# Finding a wanted elastic constant C12 among crystals that contain magnesium

The search covers 12 crystals that contain magnesium. The goal is an elastic constant C12 of 86.93 GPa within 3.00 GPa, calculated for each candidate in turn with MACE-MPA-0 in MACE. The table below lists the mean nearest-neighbour distance of each candidate, taken from earlier calculations.

```
candidate          mean nearest-neighbour distance (Å)
MgZn4CoO6 (P3m1)                                1.9970
LiMgAuSn (F-43m)                                2.8960
Sr2MgMoO6 (Fm-3m)                               2.1307
MgHfIn2O6 (P-6m2)                               2.0596
Mg3Hg5SeS7 (P3m1)                               2.5422
Mg3Cu8Pd (P-4m2)                                2.5811
MgCd3S4 (P3m1)                                  2.5330
Mg4MnO5 (I4/mmm)                                2.1385
Mg2Zn3CdS6 (P3m1)                               2.3985
Mg2Hg2SeS3 (R3m)                                2.5213
CaMg9Fe2 (P6/mmm)                               2.8292
MgCo4O5 (R3m)                                   1.9972
```

The choice follows a trend from earlier results for crystals that contain magnesium. Where the mean nearest-neighbour distance is larger, the elastic constant C12 is mostly lower. You start with LiMgAuSn, which gives 60.35 GPa. That is too low, so the next candidate has a smaller mean nearest-neighbour distance: CaMg9Fe2, with 2.8292 Å. It gives 20.58 GPa. The result for CaMg9Fe2 moves away from the target, against the rule of thumb, so the mean nearest-neighbour distance is not all that counts. The search continues. Since the value falls short of the target, Mg2Zn3CdS6 comes next, with a smaller mean nearest-neighbour distance of 2.3985 Å. It gives 46.94 GPa. The value is too low. Next is Sr2MgMoO6, whose mean nearest-neighbour distance of 2.1307 Å is smaller, and the result is 85.51 GPa. That matches the target of 86.93 GPa, and the search ends after four runs.